## Screening crystals of space group P6mm for a target density

PBE calculations in VASP 6.6.1, one candidate at a time, seek a density of 3.360 g/cm³ (within 0.100 g/cm³) among 10 crystals of space group P6mm. Already known for all candidates is the mean atomic mass:

```
candidate  mean atomic mass (u)
In2SnTe2                  120.7
Cd3TeSe2                  103.8
AuW2N3                    101.1
Be3Te                      38.7
Be4Se3                     39.0
CaNb2O5                    38.2
K2H5                       11.9
Tm2MgC2                    77.2
Zr3NbTe2                  103.6
MgZn2O3                    33.8
```

Among crystals of space group P6mm, those with a higher mean atomic mass have mostly had a higher density in earlier results, and the choice of candidates follows this. Starting with Zr3NbTe2 gives 6.698 g/cm³. This is too high, so a crystal with a lower mean atomic mass comes next: Tm2MgC2, with 77.2 u. It gives 6.090 g/cm³. Too high. Next is Be4Se3, whose mean atomic mass is lower at 39.0 u, giving 3.796 g/cm³. A straight line through the last two results puts the target at a mean atomic mass of about 31.7 u. Of those left, MgZn2O3 comes nearest (33.8 u) and gives 3.197 g/cm³. To bring the value up, CaNb2O5 with a higher mean atomic mass (38.2 u) is calculated next: 3.384 g/cm³. The value falls inside the tolerance, so the search stops with this crystal.